Strain normal to the plane of ThO2 (fluorite) as a function of biaxial strain in the (001) plane

At which biaxial strain in the (001) plane does the strain normal to the plane of ThO2 (fluorite) reach 0.64 %, within 0.10 %? This is determined by calculations with r2SCAN in the unnamed code. No settings other than -2, -1, +1 and +2 % were considered in the calculations.

At +1 %, the first run yields -0.60 %.

The next run used -2 %, which gave 1.29 %. This setting was chosen on the side indicated by physics, since a crystal that is stretched in a plane usually gets thinner across it and the preceding value was too low.

The last two runs, joined by a straight line, place the target at about -1.0 %. At -1 %, the nearest setting available, 0.63 % is obtained.

This value lies within the tolerance, so the search was concluded after three runs.